The question here is which biaxial strain in the (0001) plane gives HgPbTeSe (P6_3mc) a density of 7.18 g/cm³, within 0.01 g/cm³, and we settled it with PBE+D3(BJ) calculations in VASP 6.6.1. Calculations are available only at 0, +0.8, +1.6 and +2.4 %, so the answer is limited to these settings.

Starting at +2.4 %, we obtain 7.04 g/cm³. Given that stretching a crystal usually lowers its density, a value that is too low points toward +1.6 %, and the run there gave 7.11 g/cm³. A linear estimate from the last two runs points to about +0.80 %. We used +0.8 %, as near to this as possible, and found 7.17 g/cm³. The target is reached at +0.8 %, with a value of 7.17 g/cm³, after three runs.